Tuning the mean nearest-neighbour distance of HfNb3Si2Ge2 (Pm) through the shear strain between [001] and [010]

Target: a mean nearest-neighbour distance of 2.5319 Å for HfNb3Si2Ge2 (Pm), within 0.0008 Å. The shear strain between [001] and [010] is varied in r2SCAN runs with VASP 6.6.1. We can run at 0, +1.2, +2.4 and +3.6 % only.

A first run at 0 % yields 2.5478 Å. Because the first run already sits at the end of the available range and its result is too high, the search continues on the one remaining side with +2.4 %, which yields 2.5379 Å. A straight line through the last two runs reaches the target at about +3.9 %. The nearest available setting, +3.6 %, gives 2.5322 Å. That is close enough to the target of 2.5319 Å, and the search stops after three runs.